Problem: which of 8 crystals of space group I-4m2 that contain oxygen has an effective electron mass of 2.60 mₑ, within 0.04 mₑ? The effective electron mass is calculated with PBE in ABINIT, one candidate at a time.

The following table lists the minimum direct gap of each candidate, known from earlier calculations.

```
candidate  minimum direct gap (eV)
NbAlSi2O8                     3.46
YTaSi2O8                      3.54
VGaSi2O8                      1.43
VInSi2O8                      1.13
HfSi2GeO8                     1.28
YVSi2O8                       0.85
ScNbSi2O8                     3.03
ScVSi2O8                      1.11
```

Among crystals of space group I-4m2 that contain oxygen, a larger minimum direct gap has mostly gone with a smaller effective electron mass in earlier results. The search uses this as a guide.

We start with VInSi2O8. The result is 2.17 mₑ.

The last result is too low, so the next candidate has a smaller minimum direct gap: YVSi2O8, with 0.85 eV. It gives 3.09 mₑ.

Fitting a straight line to the last two results gives a minimum direct gap of roughly 1.00 eV. Of those left, ScVSi2O8 (1.11 eV) is nearest, and its value is 2.58 mₑ.

The tolerance is met, and the search ends with this crystal.